## The uniaxial stress of TiCoNiSi6 (P3m1) as a function of strain along [1-100] under uniaxial stress

The aim is to determine at which strain along [1-100] under uniaxial stress the uniaxial stress of TiCoNiSi6 (P3m1) reaches 2.20 GPa, within 0.30 GPa. This is addressed with calculations at the PBEsol level in VASP. Calculations are available only at -2, -1, +1 and +2 %.

Starting at +1 %, the calculation gives 1.44 GPa. So far the result is too low. It is known that more stretching needs more tensile stress. The search therefore moves to +2 %, and the result there is 2.98 GPa. No available setting meets the target. The results for the adjacent settings +1 % and +2 % bracket 2.20 GPa, yet both fall outside the tolerance. The nearest result is that of +1 %, namely 1.44 GPa, and a straight line between the two results reaches the target at roughly +1.5 %.